# Search among crystals of space group P3m1 for a target mean nearest-neighbour distance

Which of 11 crystals of space group P3m1 has a mean nearest-neighbour distance of 2.323 Å, within 0.030 Å? To answer this, I calculated the mean nearest-neighbour distance of one candidate after another with r2SCAN in the unnamed code.

Each candidate's mean atomic mass is known in advance, as shown in the table below.

| candidate | mean atomic mass (u) |
|---|---|
| MgGePN | 35 |
| TaMoN | 97 |
| Hg6TeSe5 | 144 |
| ZnHg2Pb3Te6 | 154 |
| LiCoIrSi | 72 |
| AlIn5As3P3 | 77 |
| Zn3PbS4 | 66 |
| TaSi2C3 | 46 |
| Zn3SiS | 51 |
| Ca2CdHgS4 | 65 |
| Si5Sn | 43 |

I picked the next candidate using a trend seen in earlier results for crystals of space group P3m1, where those with a higher mean atomic mass mostly also have a larger mean nearest-neighbour distance.

1. For the first candidate, Ca2CdHgS4, the calculation gives 2.597 Å.
2. Since the result exceeds the target, the next candidate has a lower mean atomic mass. I took MgGePN (35 u) and obtained 2.016 Å.
3. The last two results, joined by a straight line, point to a mean atomic mass of about 51 u. Among those left, Zn3SiS is closest, at 51 u. It yields 2.321 Å.

With this result, the crystal meets the target value 2.323 Å, and no further candidates were needed.